This section reports on a search among 10 crystals of space group P31m that contain phosphorus for one with a lattice parameter a of 6.955 Å, with a tolerance of 0.050 Å. Each candidate is calculated in turn with PBEsol in VASP.

Each candidate's mean atomic mass, known beforehand, is given in the following table.

```
candidate	mean atomic mass (u)
Al2In3BSb3P3	72
Al3Ga3As2PN3	43
Mg3Si2GeP6	32
Mg3SiGe2P3N3	32
YSc3Ga3In2P9	52
Al3Ga3SbAs3P2	58
Ga6PN5	43
Sr3Zn6Sb3AsP2	77
Mg3Si2GeP3N3	28
Sr3Zn6Sb3As2P	80
```

Earlier results for crystals of space group P31m that contain phosphorus show that those with a higher mean atomic mass mostly have a larger lattice parameter a, and this guides the choice of candidates.

The first candidate is Mg3Si2GeP3N3, whose lattice parameter a comes out as 6.078 Å. The result lies below the target. Accordingly, Al3Ga3SbAs3P2 was selected, whose mean atomic mass of 58 u is higher. Its calculation yielded 6.922 Å. This identifies the crystal sought, and no further candidates need to be examined.